# Which pressure yields the wanted volume per atom in TaPtS4 (P2/m)

Which pressure gives TaPtS4 (P2/m) a volume per atom of 18.255 Å³? A deviation of up to 0.060 Å³ is accepted. The volume per atom is calculated with PBE+D3(BJ) in VASP. The choice of setting is limited to 0, 1, 2 and 3 GPa.

Start at 0 GPa. This gives 19.097 Å³. Current value: too high. Because pressure lowers the volume per atom, we move to 1 GPa. Result: 18.639 Å³. The linear estimate from the last two runs is about 1.8 GPa. We take 2 GPa, the nearest available, and obtain 18.262 Å³. This is within the tolerance. The search ends.